**Which shear strain between [010] and [001] gives RbLaZrHfO6 (Cm) the minimum direct gap we want**

What shear strain between [010] and [001] puts the minimum direct gap of RbLaZrHfO6 (Cm) at 3.54 eV? Within 0.01 eV is good enough. We try settings one by one with PBE in CP2K 2026.2. We can't pick any setting we like. We can run at 0, +1.5, +3 and +4.5 %, and only there.

Let's begin at 0 %. We get 3.59 eV. Too high at the extreme setting. So we can drop that end and look only the other way. +1.5 % is next. The result is 3.57 eV. That step went the right way, but not far enough. So we go further, to +4.5 %. We get 3.46 eV. The straight line through the last two results reaches the target near +2.3 %. So next is +3 %, the closest we have. That gives 3.54 eV. Close enough to 3.54 eV. We can stop.

Here are all the runs, in the order we made them.

```
strain (%)  minimum direct gap (eV)
0                              3.59
1.5                            3.57
4.5                            3.46
3                              3.54
```